Finding the biaxial strain in the (010) plane that gives SiGe (Cm) the wanted mean nearest-neighbour distance

At which biaxial strain in the (010) plane does the mean nearest-neighbour distance of SiGe (Cm) reach 2.3847 Å, within 0.0030 Å? To answer this, we ran PET-MAD-S 1.6 calculations in UPET. Runs exist for -3, -2, -1 and 0 % and for no other settings.

A first calculation at 0 % comes out at 2.3923 Å.

So far the result is too high. We know that stretching a crystal usually moves its atoms apart, so the search moves to −1 %. That run gives 2.3791 Å. Neither −1 % nor 0 % gives a result within the tolerance, although the target of 2.3847 Å lies between them and no setting sits in between. The best available is −1 %, which gives 2.3791 Å. Drawing a straight line between the two results, the target would be reached at roughly −0.6 %.